# Selecting from crystals of space group Pnnm that contain oxygen by their band gap

Using PBE in Quantum ESPRESSO, we calculate the band gap of 11 crystals of space group Pnnm that contain oxygen one at a time until one comes to 3.09 eV, within 0.10 eV. The mean atomic mass needs no new calculation. The values for all candidates are these:

| candidate | mean atomic mass (u) |
|---|---|
| Al2O3 | 20.4 |
| GaInCu2O4 | 47.0 |
| AlInCu2O4 | 41.6 |
| GaHO2 | 25.7 |
| Ga2SiO5 | 30.9 |
| AlHO2 | 15.0 |
| AlGaCu2O4 | 36.0 |
| PtO2 | 75.7 |
| P2TeO8 | 28.9 |
| KNa2AuO2 | 52.3 |
| MoP2O8 | 26.0 |

Previous results for crystals of space group Pnnm that contain oxygen point to a simple trend, in which those with a higher mean atomic mass mostly have a smaller band gap. The choice of candidates follows this trend. Starting with P2TeO8, we get 0.00 eV. To bring the result up, we choose AlHO2, whose mean atomic mass is lower at 15.0 u. The calculation gives 5.87 eV. From the last two results, a straight line reaches the target at a mean atomic mass of about 21.6 u. We take Al2O3 (20.4 u), the nearest remaining candidate, and get 3.39 eV. A linear estimate from the last two results places the target near a mean atomic mass of 21.1 u. The closest remaining candidate is GaHO2, at 25.7 u, which gives 3.11 eV. GaHO2 meets the target with 3.11 eV, after four runs.